Films that contain hydrogen: locating a crystal by its ionisation energy

The aim is to find, among 12 films that contain hydrogen, one with an ionisation energy of 3.83 eV (tolerance 0.20 eV). Each candidate is calculated in turn with HSE06@PBE in GPAW 26.7.0. The input structures are PBE-relaxed.

Earlier calculations give the following band gaps for the candidates:

| candidate | crystal structure | film | band gap (eV) |
|---|---|---|---|
| MgH2(001) | rutile | 15.0 Å | 4.463 |
| InHO2(100) | Pmn2_1 | 6.7 Å | 3.131 |
| Mg2HF3(100) | – | 9 Å, H at the surface | 5.668 |
| LiHF2(11-20) | R-3m | 7.6 Å | 9.478 |
| Cs3HBr2(11-20) | P-6m2 | 7.3 Å | 3.101 |
| Ca2HF3(111) | – | 13 Å, H at the surface | 5.675 |
| CaH2(100) | Pnma | 5.9 Å | 4.419 |
| CsRbH2(11-20) | R-3m | 8.8 Å | 2.993 |
| RbNaHI(110) | P4mm | 9.2 Å | 4.057 |
| CaMgH4(001) | P2_1/m | 12.0 Å | 3.857 |
| Na4H3F(110) | P4/mmm | 9.6 Å | 4.303 |
| Na3HF2(001) | C2/m | 6.3 Å | 4.939 |

Among films that contain hydrogen, a larger band gap has mostly gone with a higher ionisation energy in earlier results, so the search uses that. InHO2(100) first: 8.05 eV. Too high. Moving to a smaller band gap, I ran CsRbH2(11-20) (band gap 2.993 eV) and got 3.78 eV. That is close enough to 3.83 eV to be within the tolerance, so this crystal is the one sought.